Among 12 crystals of space group Cm that contain arsenic, I search for a maximum zone-centre phonon frequency without LO shift of 241.0 cm⁻¹ within 10.0 cm⁻¹, using PET-OMAD-S in UPET 0.3.1 for one candidate after another.

The bulk modulus of each candidate is known from earlier calculations and is listed below.

| candidate | bulk modulus (GPa) |
|---|---|
| GaIn4As5 | 53.52 |
| Ga2In2AsN3 | 102.13 |
| Al2InAsP2 | 71.67 |
| Ga2In3As5 | 56.57 |
| Al2GaSbAs2 | 59.34 |
| AlGa4As2P3 | 72.98 |
| AlGa3SbAs3 | 60.10 |
| SbAs3Te5Se | 38.82 |
| Al6SbAs3P2 | 68.18 |
| Sc2AsN | 91.62 |
| In6SbAs3P2 | 53.93 |
| In4SbAsP2 | 54.37 |

In earlier results for crystals of space group Cm that contain arsenic, the maximum zone-centre phonon frequency without LO shift mostly rises with the bulk modulus, so a higher bulk modulus points to a higher maximum zone-centre phonon frequency without LO shift. I picked candidates on that basis.

The first candidate is Al2GaSbAs2, with a maximum zone-centre phonon frequency without LO shift of 346.1 cm⁻¹. To bring the value down, I pick SbAs3Te5Se, with a lower bulk modulus (38.82 GPa), and get 188.4 cm⁻¹. To bring the value up, I pick GaIn4As5, with a higher bulk modulus (53.52 GPa), and get 237.8 cm⁻¹. It matches the target of 241.0 cm⁻¹, so the search ends with this crystal.